The aim is a crystal with an effective electron mass of 0.410 mₑ, within 0.040 mₑ, chosen from 10 crystals of space group Imm2. Candidates are calculated one by one with GLLB-SC in GPAW. The geometries used here come from an earlier relaxation with r2SCAN, which is a different method.

From earlier calculations I already know the minimum direct gap of each candidate:

| candidate | minimum direct gap (eV) |
|---|---|
| BaSi6N8 | 6.03 |
| SrSi6N8 | 5.97 |
| SrGe6N8 | 5.19 |
| SrSn6N8 | 3.17 |
| Sn2SeS3 | 1.61 |
| CsRbSiI5Br | 1.16 |
| Cd2HgSeS2 | 1.03 |
| ZnCd2Te2Se | 1.20 |
| Zr2Pb4Sb2O13 | 4.02 |
| ZnCd2SeS2 | 2.20 |

Within crystals of space group Imm2, earlier results point to a trend: the minimum direct gap and the effective electron mass mostly increase together. I choose the next candidate with this in mind. My first choice is SrGe6N8, with a result of 0.717 mₑ. That is too high, so I turn to a crystal with a smaller minimum direct gap: Zr2Pb4Sb2O13, at 4.02 eV. It gives 0.401 mₑ. That meets the target 0.410 mₑ within the tolerance, so the search ends with this crystal.